At which biaxial strain in the (001) plane does the volume per atom of K3Sb (Fm-3m) come to 36.795 Å³, within 0.040 Å³? I answered this with calculations using PBEsol in Quantum ESPRESSO. Only 0, +1.2, +2.4 and +3.6 % can be used as settings.

A first run at 0 % results in 36.263 Å³. At this point the result was too low. It is known that stretching a crystal usually gives it more volume, so the next run used +2.4 % and gave 36.817 Å³. This falls within the tolerance, which ends the search after two runs. By interpolation between the runs, the value of exactly 36.795 Å³ corresponds to roughly +2.30 %.